The question is at which biaxial strain in the (0001) plane the density of MoSe2 (P6_3/mmc) comes to 6.70 g/cm³ to within 0.02 g/cm³. It is answered by calculations with MACE-MPA-0+D3(BJ) in MACE. Calculations can be carried out at the following settings only: -2, -1, 0, +1 and +2 %.

First setting: 0 %. Result: 6.90 g/cm³.

At this stage the result is too high, and stretching a crystal usually lowers its density. Setting +2 % is therefore run next. It gives 6.70 g/cm³.

This meets the target of 6.70 g/cm³ within the tolerance, and the search stops here.